Using MACE-MPA-0 in MACE 0.3.16, runs on W2MoSi6 (C222) are made at several values of pressure until the lattice parameter a comes to 4.6094 Å, within 0.0040 Å. It should be recorded that runs were possible at 0, 4, 8, 12 and 16 GPa and at no other settings.

At 4 GPa, the result was 4.5984 Å. Given that pressure usually shortens the lattice parameters, a value that is too low indicates on which side the next setting should lie. Accordingly, 0 GPa was chosen and gave 4.6194 Å. The target of 4.6094 Å is bracketed by the results for 0 GPa and 4 GPa, which are neighbours among the available settings. Both miss the tolerance, so no setting is accepted. The result for 0 GPa is the closest, at 4.6194 Å. By linear interpolation the target would be reached at about 1.9 GPa.